Worked example: choosing from films with (010) faces by surface energy

Among 12 films with (010) faces, which one has a surface energy equal to 0.737 J/m², to within 0.100 J/m²? We answer this by calculating the surface energy of candidates in turn, using PBEsol in VASP.

The following table lists the mean nearest-neighbour distance of the candidates, as found in earlier calculations.

```
candidate        crystal structure    film  mean nearest-neighbour distance (Å)
Al3CoNiCu(010)                Amm2   4.1 Å                                 2.46
Al2GaSb3(010)                   Cm  13.0 Å                                 2.65
Tl2BiSbSe4(010)               C2/m   4.2 Å                                 2.74
CsRb(010)                   P2_1/m  21.0 Å                                 4.95
HfTiN(010)                    Cmmm   3.7 Å                                 2.08
Nb6AsP5(010)                  Imm2  10.0 Å                                 2.47
PdPtTe2(010)                P2_1/m   4.0 Å                                 2.50
ZrTa(010)                     Cmmm   7.2 Å                                 2.84
Zr5HfN6(010)                  C2/m   9.6 Å                                 2.19
ZrO2(010)                     Pnma   6.8 Å                                 2.02
LiB2C4(010)                   Amm2   3.9 Å                                 1.51
SnPb2TeSe2(010)               Imm2   9.3 Å                                 2.94
```

We are guided by earlier results for films with (010) faces: within this group, a larger mean nearest-neighbour distance mostly goes with a lower surface energy.

We begin with Al2GaSb3(010), and its surface energy is found to be 0.592 J/m².

To bring the value up, we move to PdPtTe2(010), whose mean nearest-neighbour distance of 2.50 Å is smaller. Its result is 0.676 J/m².

So this is the crystal we were seeking, and no further candidates need be examined.